The task is to find the strain along [100] under uniaxial stress at which CoPd3Pt4Si8 (Pm) has a volume per atom of 14.700 Å³, to within 0.009 Å³. The volume per atom is calculated with r2SCAN in VASP. The available settings are 0, +1.2, +2.4 and +3.6 %, and no other values can be run.

The search begins with a run at 0 %, which gives 14.511 Å³. The value so far is too low. Since stretching a crystal usually gives it more volume, the next setting to try is +1.2 %, which gives 14.575 Å³. From a straight line through the two latest points, the target should be near +3.5 %. At +3.6 %, the nearest possible setting, we get 14.700 Å³. No more runs are needed, since this result is within the tolerance of the target.

The runs described so far are summarised in the following table, in the order they were made.

| strain (%) | volume per atom (Å³) |
|---|---|
| 0 | 14.511 |
| 1.2 | 14.575 |
| 3.6 | 14.700 |